At which strain along [010] under uniaxial stress does the density of TaNb2VO10 (Pm) come to 4.938 g/cm³, within 0.004 g/cm³? This is determined with PBE in CP2K. Computations were restricted to -2.4, -1.2, 0, +1.2 and +2.4 %.

The first run, at 0 %, gives 4.959 g/cm³. +2.4 % is chosen next because the value is too high and stretching a crystal usually lowers its density. It gives 4.912 g/cm³. From a straight line through the last two results, the target lies at about +1.1 %. We run at +1.2 %, the nearest setting available, and obtain 4.936 g/cm³. This meets the target within tolerance, which ends the search.

Below, each run is listed in the order in which it was carried out.

| strain (%) | density (g/cm³) |
|---|---|
| 0 | 4.959 |
| 2.4 | 4.912 |
| 1.2 | 4.936 |